To find the biaxial strain in the (11-20) plane at which NaNbO3 (R3m) has a mean nearest-neighbour distance of 2.0084 Å (within 0.0010 Å), I ran PBE calculations in VASP. Only 0, +1.2, +2.4 and +3.6 % are available as settings for the runs.

A first calculation at 0 % returns 2.0238 Å.

The first result, taken at the outermost setting, exceeded the target. The search can only move one way from there, so +2.4 % followed, giving 2.0079 Å.

The value is acceptably close to 2.0084 Å, so no further runs are needed.

The runs, interpolated, place exactly 2.0084 Å at around +2.32 %.